For SiS2 (Ibam), we seek the pressure at which the width of the top valence band comes to 0.98 eV within 0.02 eV, using PBE calculations in the unnamed code. Calculations are available only at 0, 0.3, 0.7, 1.5, 3, 5, 7.5 and 10 GPa, so the answer must be chosen from these settings.

Starting at 0 GPa gives 0.75 eV.

The opening run, at the outermost setting, returned a value that is too low. The remaining candidates all lie on one side of it, so 1.5 GPa follows, with a result of 0.87 eV.

A straight line through the two latest results gives about 2.88 GPa for the target. The nearest available setting, 3 GPa, yields 0.99 eV.

The result is within the tolerance, which ends the search after three runs.